# Adjustment of biaxial strain in the (0001) plane to reach a specified band gap for AlGa2N3 (P3m1)

The biaxial strain in the (0001) plane required for the band gap of AlGa2N3 (P3m1) to reach 3.25 eV, within a tolerance of 0.05 eV, is located by a series of GLLB-SC runs in GPAW 26.7.0. Prior to these calculations, all structures were relaxed with PBEsol. Only the settings 0, +1.5, +3 and +4.5 % were accessible to the calculations.

At +1.5 %, a value of 3.62 eV is obtained. As this value lies above the target and the direction of change is not yet known, a second run is performed at +4.5 %, giving 2.90 eV. The target is estimated at roughly +3.0 % by a straight line through the last two points. The calculation is performed at the nearest available setting, +3 %, giving 3.25 eV. The target of 3.25 eV is thus met at +3 %, with 3.25 eV, after three runs.

All runs described above are listed in the table below in the order in which they were performed.

| strain (%) | band gap (eV) |
|---|---|
| 1.5 | 3.62 |
| 4.5 | 2.90 |
| 3 | 3.25 |